For MgZnO2 (Pmma), we look for the biaxial strain in the (100) plane that gives an in-plane stress of -5.4 GPa within 0.5 GPa. The in-plane stress is calculated with PBE+D3(BJ), using VASP. Runs can be done at -2, -1, +1 and +2 %, and at no other setting.

The first run, at +2 %, gives 4.3 GPa. At this point the result is too high. It is known that more stretching needs more tensile stress. Applying this, the next setting is -1 %, and the run gives -2.6 GPa. A linear estimate from the last two runs puts the target near -2.2 %. We use the closest available setting, -2 %. It gives -5.6 GPa. No further runs are needed, because this value is within the tolerance. In total, the search took three runs.